# Search over biaxial strain in the (001) plane for a chosen mean nearest-neighbour distance of Pt2Si (I4/mmm)

The mean nearest-neighbour distance of Pt2Si (I4/mmm) was to be brought to 2.4690 Å, within 0.0005 Å, by choosing the biaxial strain in the (001) plane. Each run used r2SCAN in VASP. Runs were possible only at -1, -0.5, 0, +0.5 and +1 %.

The first run, at -0.5 %, gave 2.4705 Å. It is known that stretching a crystal usually moves its atoms apart. Because the current value was too high, -1 % was chosen next. It gave 2.4680 Å. The search ended without a match. Neighbouring settings -1 % and -0.5 % bracketed 2.4690 Å, yet both missed the tolerance. -1 % came nearest with 2.4680 Å, and a straight line between the two results crossed the target near -0.80 %.